Which of 10 crystals of space group Cmmm that contain oxygen has an effective hole mass of 2.281 mₑ, within 0.050 mₑ? Calculations with PBE in CP2K are run for one candidate at a time. The atomic positions and cell shapes had been optimised with r2SCAN in advance. For each candidate, earlier calculations provide the band gap. They are summarised below.

| candidate | band gap (eV) |
|---|---|
| TaNbAl2O8 | 1.53 |
| La2ScTaO7 | 2.75 |
| TaAlO4 | 1.84 |
| YNbO4 | 2.26 |
| NbAlO4 | 1.36 |
| La2TaAlO7 | 0.67 |
| BiSbO4 | 0.87 |
| La2YTaO7 | 3.29 |
| NbBiO4 | 1.37 |
| Pb2OF2 | 1.32 |

The choice among candidates rests on a trend seen earlier for crystals of space group Cmmm that contain oxygen. There, a larger effective hole mass mostly accompanies a larger band gap.

The search starts with La2TaAlO7, which gives 1.333 mₑ.

The result is below the target. Moving to a larger band gap leads to YNbO4, whose band gap is 2.26 eV. The calculation gives 2.264 mₑ.

This is the crystal that was looked for. No further candidate needs to be examined.